### Identification of a crystal of prescribed band gap among crystals of space group P3m1 that contain sulfur

A band gap of 0.462 eV, within 0.050 eV, was sought among 10 crystals of space group P3m1 that contain sulfur by calculating one candidate at a time with LDA in PySCF. The geometries were taken from an earlier relaxation with PBEsol.

The following table gives the known mean atomic mass of every candidate.

<table>
<tr><th>candidate</th><th>mean atomic mass (u)</th></tr>
<tr><td>Ge2SnS3</td><td>60.02</td></tr>
<tr><td>Cd2SeS</td><td>83.96</td></tr>
<tr><td>Mg2SeS</td><td>39.91</td></tr>
<tr><td>Cd8Se3S5</td><td>81.03</td></tr>
<tr><td>Cd2TeS</td><td>96.12</td></tr>
<tr><td>ZnHgS2</td><td>82.52</td></tr>
<tr><td>In2CS</td><td>68.43</td></tr>
<tr><td>CdHgS2</td><td>94.28</td></tr>
<tr><td>Zn4SeS3</td><td>54.58</td></tr>
<tr><td>Zn8Se3S5</td><td>57.52</td></tr>
</table>

For crystals of space group P3m1 that contain sulfur, earlier results indicate that the band gap is mostly smaller where the mean atomic mass is higher. This was taken into account when the candidates were chosen.

The first candidate is ZnHgS2, whose band gap was calculated as 0.228 eV. As the value fell short of the target, Cd8Se3S5, whose mean atomic mass is lower at 81.03 u, was calculated next and gave 0.430 eV. The search was accordingly concluded, this crystal being the one that was looked for.